For CdZnS2 (P3m1), the volume per atom should reach 22.04 Å³, within 0.06 Å³. The task is to find the biaxial strain in the (0001) plane at which this happens. Each run is a PBEsol calculation in VASP. We were limited to runs at 0, +1, +2 and +3 %.

The first calculation is at 0 %. The result is 21.92 Å³. So far the result is too low. Since stretching a crystal usually gives it more volume, the next setting should be +2 %. The run with +2 % gives 22.48 Å³. The target is bracketed by the runs at 0 % and +2 %. A run in between, at +1 %, gives 22.20 Å³. No setting meets the target of 22.04 Å³. It falls between the results for 0 % and +1 %, which are neighbours. Both results miss the tolerance. The best choice is 0 %, which gives 21.92 Å³. Linear interpolation puts the target at about +0.4 %.